The biaxial strain in the (10-10) plane at which Al2GaSb3 (P3m1) reaches a set density

This section looks for the biaxial strain in the (10-10) plane that gives Al2GaSb3 (P3m1) a density of 4.551 g/cm³, within 0.007 g/cm³. All runs use PBEsol in VASP. Calculations are available only at 0, +0.8, +1.6 and +2.4 %.

A first calculation at 0 % yields 4.653 g/cm³. A result that is too high calls for a change of setting. The change is chosen because stretching a crystal usually lowers its density. +1.6 % is taken next. It yields 4.555 g/cm³. The target of 4.551 g/cm³ is reached within the tolerance. The search ends after two runs.